The question for Mo4Te7Se (P3m1) is at which biaxial strain in the (0001) plane its minimum direct gap reaches 0.723 eV, within 0.020 eV. We answer it with r2SCAN+rVV10 calculations in VASP 6.6.1. The setup allows runs at -3.6, -2.4, -1.2 and 0 % only, and nothing in between.

At 0 %, the starting point, the result is 0.622 eV. The first run already used the setting at the end of the range, and its value came out too low. Only settings on one side remain, so the next run used -1.2 %, which gave 0.727 eV. That meets the target of 0.723 eV within the tolerance, which ends the search after two runs.